The aim was to find, among 12 crystals that contain magnesium, a crystal whose minimum direct gap is 3.2 eV to within 0.2 eV. Each candidate was calculated separately using LDA (VWN) in FLEUR. These values refer to structures relaxed beforehand with PBEsol. For guidance, the table gives the known mean atomic mass of every candidate.

| candidate | structure | mean atomic mass (u) |
|---|---|---|
| MgZnTe2 | R3m | 86 |
| CaMgO2 | R-3m | 24 |
| CaMg2Sb2 | P-3m1 | 66 |
| MgSiO3 | R3c | 20 |
| LiMgBi | half-Heusler | 80 |
| MgPbSeS | R3m | 86 |
| Mg6SeS5 | P3m1 | 32 |
| MgF2 | rutile | 21 |
| MgZn2Cd3S6 | P3m1 | 57 |
| MgCd2S3 | P3m1 | 58 |
| MgZn2Te3 | I-4m2 | 90 |
| MgO | rock salt | 20 |

The choice of the next candidate is guided by earlier results for crystals that contain magnesium, in which a higher mean atomic mass mostly coincided with a smaller minimum direct gap.

The first candidate is MgF2, with a calculated minimum direct gap of 6.8 eV. Since the result is above the target, I chose a crystal with a higher mean atomic mass, namely LiMgBi (80 u), which gave 0.4 eV. A linear estimate from the last two results points to a mean atomic mass near 54 u. The closest remaining candidate is MgZn2Cd3S6, at 57 u, which gives 1.2 eV. Since the result is below the target, I chose a crystal with a lower mean atomic mass, namely CaMgO2 (24 u), which gave 4.4 eV. Draw a straight line through the last two points. It reaches the target at a mean atomic mass of roughly 36 u. Mg6SeS5, at 32 u, is the closest match left. It gives 2.5 eV. After five runs, the search has not found a suitable crystal. The results and the guiding rule place the wanted mean atomic mass between 24 u and 32 u, yet no candidate left to try lies in that interval. The nearest value came from Mg6SeS5, with 2.5 eV.